The strain normal to the plane of TiWO5 (Pmn2_1) as a function of biaxial strain in the (001) plane: work so far

The question for TiWO5 (Pmn2_1) is at which biaxial strain in the (001) plane its strain normal to the plane reaches 0.942 %, within 0.080 %. We answer it with PET-OMAD-S calculations in UPET. The setup allows runs at -1, -0.5, +0.5 and +1 % only, and nothing in between.

At −0.5 %, the starting point, the result is 0.437 %.

Our current value was too low. Physics helps here: a crystal that is stretched in a plane usually gets thinner across it. That fixes the side of the next setting, −1 %, and the run there gave 0.897 %. That meets the target of 0.942 % within the tolerance, which ends the search after two runs.